Search among crystals of the WC type for a target elastic constant C33

The aim is to find, among 12 crystals of the WC type, one with an elastic constant C33 of 193 GPa, within 20 GPa. Candidates are calculated one at a time with PET-MAD-S 1.6 in UPET 0.3.1. Values of the mean nearest-neighbour distance from earlier calculations are collected below for all candidates.

| candidate | mean nearest-neighbour distance (Å) |
|---|---|
| WN | 2.1872 |
| NbN | 2.2373 |
| ZrTe | 2.9317 |
| CrN | 2.0202 |
| CuIr | 2.6305 |
| HfS | 2.6029 |
| TaN | 2.2223 |
| TaP | 2.5292 |
| NbP | 2.5450 |
| WP | 2.4588 |
| MoN | 2.1818 |
| SrLa | 3.8841 |

The choice is guided by earlier results for crystals of the WC type: those with a larger mean nearest-neighbour distance mostly have a lower elastic constant C33.

The first candidate is NbN, with an elastic constant C33 of 637 GPa.

ZrTe follows, as its mean nearest-neighbour distance of 2.9317 Å is larger and the last result was too high. The result is 191 GPa.

The search is complete, since this crystal's result is within the tolerance.